We look for the biaxial strain in the (110) plane at which the minimum optical phonon frequency of Be2Ge (antifluorite) reaches 342.02 cm⁻¹, within 2.00 cm⁻¹, using PBEsol in VASP. The available settings are 0, +0.75, +1.5 and +2.25 %, and runs are limited to these.

First, at 0 %: 366.48 cm⁻¹.

Starting from an extreme setting left just one direction open once the first value proved too high. Next in line is +0.75 %, which yields 354.61 cm⁻¹.

Drawing a straight line through the last two points puts the target near +1.55 %. We run the closest available setting, +1.5 %, and get 343.21 cm⁻¹.

After three runs, +1.5 % gives 343.21 cm⁻¹, which meets the target of 342.02 cm⁻¹.